The goal is a formation energy of -0.630 eV/atom, within 0.100 eV/atom. The candidates are 11 crystals of four elements. We calculate them one after the other with r2SCAN, using the unnamed plane-wave code.

The table below shows the mean nearest-neighbour distance for each candidate. These values come from earlier calculations.

```
candidate           mean nearest-neighbour distance (Å)
ZrTaV2Ge2 (P4mm)                                 2.6124
ZrHfTi2O8 (Pmm2)                                 1.9763
MgAg2GeTe4 (I-42m)                               2.6875
Mg4Si3SnN8 (R3m)                                 1.8199
AgAuPd2Sn (P3m1)                                 2.6926
ZrTiNbN3 (Imm2)                                  2.1732
NbCuRhRu (P4mm)                                  2.6250
Li2WSiO6 (P4/m)                                  1.9070
Zr2HfTiO8 (P2/m)                                 2.0372
HfTiPb2N4 (Cm)                                   2.0413
Ga2CuPSe2 (I-4m2)                                2.3793
```

Among crystals of four elements, the formation energy is mostly higher where the mean nearest-neighbour distance is larger. This is known from earlier results. We choose candidates with it in mind.

The first candidate is Mg4Si3SnN8. The calculation gives -0.811 eV/atom. The value is below the target. So the next crystal should have a larger mean nearest-neighbour distance. Li2WSiO6 has 1.9070 Å, and it gives -2.362 eV/atom. For Li2WSiO6, the value went the wrong way. The rule of thumb does not hold here. The mean nearest-neighbour distance is not the only factor. The search goes on. With the last result too low, Ga2CuPSe2 is chosen next for its larger mean nearest-neighbour distance of 2.3793 Å. Its calculation gives -0.548 eV/atom. This matches the target of -0.630 eV/atom. The search ends here.